PBE calculations in VASP 6.6.1 are used to find, among 12 potassium-doped crystals, one with a substitution energy of 1.406 eV. A result within 0.200 eV counts as a match. Candidates are calculated one by one.

The table lists the distance to the site's neighbours of each candidate, taken from earlier calculations.

```json
[
  {"candidate": "Rb4Au7Sn2", "crystal structure": "R-3m", "defect": "K-doped, cell of 26 atoms", "mean distance to neighbours (Å)": 3.9190},
  {"candidate": "CsOs2O6", "crystal structure": "Fd-3m", "defect": "K-doped, cell of 36 atoms", "mean distance to neighbours (Å)": 3.1398},
  {"candidate": "RbBi2", "crystal structure": "cubic Laves", "defect": "K-doped, cell of 24 atoms", "mean distance to neighbours (Å)": 4.0428},
  {"candidate": "Sr2HfTiO6", "crystal structure": "I4/m", "defect": "K-doped, cell of 30 atoms", "mean distance to neighbours (Å)": 2.9014},
  {"candidate": "BaPbSeS", "crystal structure": "R3m", "defect": "K-doped, cell of 28 atoms", "mean distance to neighbours (Å)": 3.3006},
  {"candidate": "Sr2LaFeO6", "crystal structure": "R-3", "defect": "K-doped, cell of 30 atoms", "mean distance to neighbours (Å)": 2.8537},
  {"candidate": "BaCaAl8", "crystal structure": "Cmmm", "defect": "K-doped, cell of 40 atoms", "mean distance to neighbours (Å)": 3.4930},
  {"candidate": "BaSnO3", "crystal structure": "cubic perovskite", "defect": "K-doped, cell of 40 atoms", "mean distance to neighbours (Å)": 3.0155},
  {"candidate": "NaTiCu3Se4", "crystal structure": "P-43m", "defect": "K-doped, cell of 36 atoms", "mean distance to neighbours (Å)": 2.9075},
  {"candidate": "RbCu4S3", "crystal structure": "P4/mmm", "defect": "K-doped, cell of 32 atoms", "mean distance to neighbours (Å)": 3.6920},
  {"candidate": "Rb", "crystal structure": "bcc", "defect": "K-doped, cell of 32 atoms", "mean distance to neighbours (Å)": 4.8463},
  {"candidate": "BaTiO3", "crystal structure": "R3m", "defect": "K-doped, −1% biaxial strain in the (0001) plane, cell of 35 atoms", "mean distance to neighbours (Å)": 2.8808}
]
```

Within potassium-doped crystals, the substitution energy is mostly lower where the distance to the site's neighbours is larger. Earlier results show this trend. It guides which candidate comes next.

The first run is for K-doped BaSnO3. Its substitution energy is 4.097 eV. Above the target. The search turns to K-doped Rb4Au7Sn2, whose distance to the site's neighbours is 3.9190 Å, a larger value. Its result is 0.041 eV. Linear estimate from the last two results: distance to the site's neighbours of about 3.6149 Å. Nearest remaining candidate: K-doped RbCu4S3, at 3.6920 Å. Result: 0.013 eV. The run for K-doped RbCu4S3 went the wrong way. The distance to the site's neighbours evidently does not settle the outcome by itself. With the result too low, the next pick was K-doped BaPbSeS, whose distance to the site's neighbours was smaller at 3.3006 Å. It gave 2.760 eV. A linear estimate from the last two results gives a distance to the site's neighbours of about 3.4935 Å. The closest remaining candidate is K-doped BaCaAl8, at 3.4930 Å. The result is 1.303 eV. That is close enough to 1.406 eV. This crystal is the one looked for.